### Finding the pressure that gives TiN (rock salt) a chosen linear thermal expansion coefficient at 300 K

PBEsol calculations in Quantum ESPRESSO 7.5 are used to find the pressure at which the linear thermal expansion coefficient at 300 K of TiN (rock salt) equals 5.8 ×10⁻⁶/K to within 0.1 ×10⁻⁶/K. Runs are available at 0, 2.5, 5, 7.5 and 10 GPa and at no other settings.

The first run, at 0 GPa, gives 6.7 ×10⁻⁶/K. With the first run at a limit of the range and its value too high, the remaining choices all lie on one side. The run at 2.5 GPa yields 6.4 ×10⁻⁶/K.

Drawing a straight line through the last two points puts the target near 7.5 GPa. We run the closest available setting, 7.5 GPa, and obtain 5.8 ×10⁻⁶/K. That is within the tolerance, and the search stops here, after three runs in total.